The question was at which pressure the volume per atom of WSi2 (I4/mmm) would reach 13.36 Å³, within 0.02 Å³, and we answered it with PBE calculations in CP2K. Only the settings 0, 1.5, 3, 4.5 and 6 GPa are admissible for the calculations.

To begin with we ran at 3 GPa, and the result was 13.45 Å³. Since pressure lowers the volume per atom, and our value was too high, we went to 6 GPa next. It came out at 13.28 Å³.

The linear estimate from the last two runs put the target at about 4.6 GPa, so we went to 4.5 GPa, the nearest available setting. That gave 13.36 Å³. This result was close enough to the target of 13.36 Å³, and the search ended after three runs.